This section looks among 11 crystals with the half-Heusler structure for one whose band gap lies within 0.04 eV of 1.00 eV. Each candidate was calculated in turn with LAK in VASP.

The table below lists the formation energy of each candidate, taken from earlier calculations.

```
candidate  formation energy (eV/atom)
TaNiSi                         -0.250
TiPtSn                         -0.881
TiAlAu                         -0.418
TaRuSb                         -0.482
ZrAlAu                         -0.575
VNiSi                          -0.263
NaZnAs                         -0.413
HfNiSi                         -0.726
HfNiSn                         -0.539
TiNiSi                         -0.681
SrHF                           -2.504
```

For crystals with the half-Heusler structure, earlier results indicate that the band gap is mostly smaller where the formation energy is higher. I chose the candidates accordingly.

I began with TiNiSi, which gave 0.91 eV.

This is too low, so I turned to a crystal with a lower formation energy: HfNiSi, whose formation energy is -0.726 eV/atom. It gave 0.91 eV.

As the result was below the target, the next candidate needed a lower formation energy. TiPtSn, with -0.881 eV/atom, gave 1.01 eV.

Its value matches the target of 1.00 eV within the tolerance, so this is the crystal I was looking for.